We seek the strain along [0001] under uniaxial stress that brings the band gap of AlBN2 (R3m) to 5.14 eV, within 0.01 eV, using PBE0@PBE calculations in GPAW. Structural relaxation was done separately, with PBEsol. Restriction: the setting is limited to -1, -0.5, 0, +0.5 and +1 %.

First run, at 0 %: 5.11 eV. Since the value is too low and one run cannot show the direction, the next run is at +0.5 %. It gives 5.07 eV.

Estimate (straight line, last two runs): -0.37 %. Available setting closest to it: -0.5 %, with 5.14 eV. This is close enough to the target, and the search ends here after three runs.